Picking a crystal by its band gap: a look at crystals of space group C2

Here the goal is a band gap of 1.0 eV, to within 0.2 eV, and the candidates are 13 crystals of space group C2. Using PBEsol in GPAW, we calculate them one at a time.

The table below collects the formation energy of each candidate, taken from earlier calculations.

```
candidate       formation energy (eV/atom)
Cd2CuAg3Sn2Se8                      −0.299
Al2Cu2SeS3                          −0.775
Mg3ZnSi4O12                         −2.679
Zr3HfSi6Ge2                         −0.643
LaAlSi2O7                           −3.000
LuYSi2O7                            −3.250
ZrNiSi2Ge2                          −0.191
HfSi2Ge2Sn3O16                      −2.135
YScAl2N4                            −1.458
In2Au2Te3S                          −0.198
BeAg2SiS4                           −0.481
AlGa2In3Sb6                         −0.096
MgZnAs2O7                           −1.591
```

Previous results give us a rule of thumb for crystals of space group C2. When their formation energy is higher, their band gap is mostly smaller, and this guides the choice. First up is AlGa2In3Sb6, and its band gap is 0.0 eV. That falls short of the target, which points to a lower formation energy. The choice is Zr3HfSi6Ge2, with a formation energy of −0.643 eV/atom, and it comes out at 0.0 eV. Since the value falls short, we look for a lower formation energy and choose YScAl2N4, with −1.458 eV/atom. Its result is 0.9 eV. This is the crystal we were looking for.